**Picking a crystal by its Debye temperature from crystals of space group Pmm2**

To find which of 11 crystals of space group Pmm2 has a Debye temperature of 262 K, within 10 K, we run PET-OMat-S calculations in UPET 0.3.1 on one candidate at a time. We start from the volume per atom values of the candidates, which come from earlier calculations:

```json
[
  {"candidate": "NiPtSiGe", "volume per atom (Å³)": 14.2},
  {"candidate": "Ti2Ta2Si3Ge", "volume per atom (Å³)": 15.9},
  {"candidate": "Cu5PdSn2", "volume per atom (Å³)": 14.8},
  {"candidate": "InAg6Sn", "volume per atom (Å³)": 19.8},
  {"candidate": "NiCuIrRu", "volume per atom (Å³)": 12.9},
  {"candidate": "Ni3Ag3Sn2", "volume per atom (Å³)": 16.0},
  {"candidate": "Hf2PdPtSiGe", "volume per atom (Å³)": 19.1},
  {"candidate": "Ti2TaNbSi8", "volume per atom (Å³)": 14.7},
  {"candidate": "Nb3Co2NiRu6", "volume per atom (Å³)": 14.0},
  {"candidate": "MnFeNiPd", "volume per atom (Å³)": 13.1},
  {"candidate": "ZrNb3N4", "volume per atom (Å³)": 11.2}
]
```

Among crystals of space group Pmm2, a larger volume per atom mostly goes with a lower Debye temperature, according to earlier results. This helps us choose.

We start with MnFeNiPd. Its Debye temperature comes out as 375 K.

The result is above the target, so we move to a larger volume per atom. The crystal Cu5PdSn2, at 14.8 Å³, gives 260 K.

That is close enough to the target of 262 K, so this crystal is the answer.